# Search over biaxial strain in the (0001) plane for a given band gap in ZrSnO4 (P-3m1)

This section looks for the biaxial strain in the (0001) plane at which the band gap of ZrSnO4 (P-3m1) is 2.45 eV, within 0.03 eV. All runs use PBE+D3(BJ) in GPAW. Calculations can be carried out only at the following settings: -1.5, -0.75, 0, +0.75 and +1.5 %.

The search starts at 0 %, which gives 2.33 eV. To find the direction, a second run is made at +0.75 %, because the first value is too low. The result is 2.19 eV. Drawing a straight line through the last two results points to about -0.64 %. At -0.75 %, the nearest setting available, the result is 2.46 eV. Here the result falls within the tolerance, which concludes the search.